Search over pressure for TiAl3 (I4/mmm): the c-axis Drude plasma energy should come to 4.091 eV within 0.008 eV. Calculations: PBEsol, the unnamed code. Runs are limited to 0, 3, 6 and 9 GPa.

The first run, at 0 GPa, gives 3.980 eV. First run at an extreme setting: the value is too low. All remaining settings lie on one side of it. Next is 3 GPa, with a result of 4.040 eV.

A straight line through the last two runs reaches the target at about 5.6 GPa. Nearest available setting: 6 GPa, giving 4.095 eV. This is within the tolerance, so the search ends.